On the pressure at which Au (fcc) attains a set volume per atom

Sought: the pressure at which the volume per atom of Au (fcc) reaches 16.42 Å³, within 0.06 Å³. This is answered by calculations with PBEsol in ABINIT 10.8.3. Runs can be performed at the following settings only: 0, 4, 8 and 16 GPa.

At 0 GPa, the first result is 17.08 Å³.

The value so far is too high. Since pressure lowers the volume per atom, 4 GPa was run next. It gave 16.71 Å³.

A straight line through the last two runs reaches the target at about 7.1 GPa. The nearest available setting, 8 GPa, gives 16.40 Å³.

The target is reached within the tolerance, and the search is stopped.

The table below lists the runs described above, in the sequence in which they were performed.

```
pressure (GPa)  volume per atom (Å³)
0                              17.08
4                              16.71
8                              16.40
```